Target: a volume per atom of 13.920 Å³ ± 0.007 Å³ for La2WMoN6 (Pmm2), by adjusting the strain along [010] under uniaxial stress. Calculations: PBE, VASP 6.6.1. Only the settings -2.4, -1.2, 0, +1.2 and +2.4 % are available for runs.

At 0 %, the calculation gives 13.907 Å³.

Too low, but one run alone gives no direction. A second run at +2.4 % gives 13.776 Å³.

This step increased the distance to the target, so we try −2.4 % instead and get 13.961 Å³.

A linear estimate from the last two points puts the target near −1.3 %. We run at −1.2 %, the closest setting, and get 13.943 Å³.

Neither −1.2 % nor 0 % gives a result within the tolerance, although the target 13.920 Å³ lies between them and no setting lies in between. Of the two, 0 % is closer, with 13.907 Å³. A linear estimate places the target at about −0.4 %.